## Finding the pressure that gives Y4Sb2Te3 (P-43m) a target lattice parameter a

The aim is to find the pressure that brings the lattice parameter a of Y4Sb2Te3 (P-43m) to 6.79 Å, within 0.04 Å. Each run is a PET-OMat-S calculation in UPET. For reference, the available settings are 0, 2, 4 and 8 GPa, and no others.

A first run is made at 0 GPa. The result is 7.18 Å. The current value is too high. From physics, pressure usually shortens the lattice parameters, so the search steps to 2 GPa. This gives 7.02 Å. From the last two runs, a linear estimate gives roughly 4.9 GPa. The next run is at 4 GPa, the nearest available setting, with a result of 6.90 Å. Continuing in the same direction, the next run is at 8 GPa, with a result of 6.72 Å. No setting meets the target of 6.79 Å. The neighbouring settings 4 GPa and 8 GPa give results on either side of it, and both fall outside the tolerance. Of these, 8 GPa comes closest at 6.72 Å. Interpolating linearly, the target would be reached at about 6.4 GPa.